# Which of the crystals that contain silver has the elastic constant C12 I was after

I wanted to find, among 8 crystals that contain silver, one with an elastic constant C12 of 91 GPa give or take 2 GPa. Each candidate was calculated in turn with r2SCAN in GPAW 26.7.0.

Earlier calculations give the formation energy of each candidate, listed in the table below.

| candidate | formation energy (eV/atom) |
|---|---|
| AgGaS2 (I-42d) | -0.6431 |
| MnAg3 (Cu3Au type) | 0.0760 |
| Li2InAg (F-43m) | -0.3180 |
| AlCd2AgS4 (I-42m) | -0.8757 |
| GaAgHg2Se4 (I-42m) | -0.4097 |
| CdAg (CsCl type) | -0.0673 |
| NaAgSe (P4/nmm) | -0.6544 |
| In2AgAsSe2 (I-4m2) | -0.4770 |

I chose the next candidate using a trend from earlier results: for crystals that contain silver, a higher formation energy mostly means a higher elastic constant C12.

First I calculated CdAg and got 88 GPa. That is too low. The next candidate has a higher formation energy. It is MnAg3, at 0.0760 eV/atom, and it gives 91 GPa. This crystal is the one I was searching for.